We searched for the biaxial strain in the (0001) plane that gave SnS2 (CdI2 type) a density of 4.438 g/cm³, within 0.006 g/cm³. The calculations used PBE+D3(BJ) in VASP. The available settings were -0.75, 0, +0.75 and +1.5 %. No others could be used.

First we tried 0 %. That gave 4.495 g/cm³. So far the result was too high. It is known that stretching a crystal usually lowers its density. That pointed to +1.5 % as the next setting. The run gave 4.426 g/cm³.

The runs at 0 % and +1.5 % bracketed the target. The next run was at +0.75 %, in between. It gave 4.458 g/cm³. Results for the neighbouring settings +0.75 % and +1.5 % bracketed the target of 4.438 g/cm³. Neither was close enough. The best was +1.5 %, with 4.426 g/cm³. A straight line between the two results hit the target at about +1.22 %. No setting was found.

Here is the full record of runs, from first to last.

\begin{tabular}{lr}
\hline
strain (\%) & density (g/cm³) \\
\hline
0 & 4.495 \\
1.5 & 4.426 \\
0.75 & 4.458 \\
\hline
\end{tabular}